To find the biaxial strain in the (0001) plane at which the in-plane stress of TaMoSe2S2 (P-6m2) is 3.48 GPa, within 0.70 GPa, I ran a series of calculations with PBE+D3(BJ) in GPAW 26.7.0. I should add that I can only run the calculations at -3, -1.5, +1.5 and +3 % and at nothing in between.

The first run, at -3 %, gave -7.60 GPa.

Since the value was too low and more stretching needs more tensile stress, the sensible next step was +1.5 %. It gave 3.43 GPa. Since this lies within the tolerance, the search was complete after two runs.